# Finding the share of S replaced by Se at which InS (Pnnm) reaches a given maximum zone-centre vibration frequency

In this exercise, the share of S replaced by Se is varied until the maximum zone-centre vibration frequency of InS (Pnnm) equals 223.12 cm⁻¹ within 5.00 cm⁻¹. The values are calculated with PBEsol using the unnamed plane-wave code. Runs may be carried out at 0, 25, 50, 75 and 100 %, and at no other settings.

We begin at 75 %, which yields 283.13 cm⁻¹. This is too high. With a single run the direction is not yet known, so a second run is made at 50 %. It gives 295.76 cm⁻¹. The value has moved the wrong way, so the next setting, 100 %, lies on the other side. It gives 222.97 cm⁻¹. The result therefore meets the target within the tolerance. In total, three runs were needed.